The question here is which of 11 films with (110) faces that contain chlorine has an electron affinity of 2.4 eV, within 0.1 eV, with the electron affinity calculated for one candidate at a time at the PBEsol level in VASP 6.6.1.

As a starting point, the mean nearest-neighbour distance of every candidate is available from earlier calculations, and these values are given in the following table.

| candidate | crystal structure | film | mean nearest-neighbour distance (Å) |
|---|---|---|---|
| KNaCl2(110) | – | 9 Å, Na at the surface | 2.8392 |
| K2PtCl6(110) | Fm-3m | 13.7 Å | 2.5298 |
| CsTlICl(110) | P4mm | 17.1 Å | 3.1338 |
| Cs2HfCl6(110) | Fm-3m | 10.9 Å | 2.6803 |
| CsKCl2(110) | – | 9 Å, Cs at the surface | 3.0990 |
| LiAgCl2(110) | – | 7 Å, Ag at the surface | 2.5347 |
| RbKCl2(110) | – | 9 Å, Rb at the surface | 3.0920 |
| CaBrCl(110) | P2/m | 14.2 Å | 2.7248 |
| LiCuCl2(110) | – | 7 Å, Cu at the surface | 2.2958 |
| NaCl(110) | rock salt | 9.9 Å | 2.7349 |
| KCl(110) | – | 9 Å, K at the surface | 3.0319 |

Earlier results for films with (110) faces that contain chlorine point to a common trend: where the mean nearest-neighbour distance is larger, the electron affinity is mostly smaller. This relation guided the choice of candidates.

1. Beginning with KNaCl2(110), one obtains an electron affinity of 2.2 eV.
2. As the result falls short of the target, the search turns to a crystal with a smaller mean nearest-neighbour distance, namely NaCl(110) (2.7349 Å), and obtains 1.9 eV.
3. Contrary to the guiding rule, the result for NaCl(110) lies further from the target, so factors other than the mean nearest-neighbour distance also play a part. As the result falls short of the target, the search turns to a crystal with a smaller mean nearest-neighbour distance, namely Cs2HfCl6(110) (2.6803 Å), and obtains 3.1 eV.
4. Joining the last two results by a straight line suggests a mean nearest-neighbour distance near 2.7121 Å. The nearest remaining candidate is CaBrCl(110), with 2.7248 Å, for which the result is 2.4 eV.

This value matches the target of 2.4 eV within the tolerance, so this crystal is the one sought.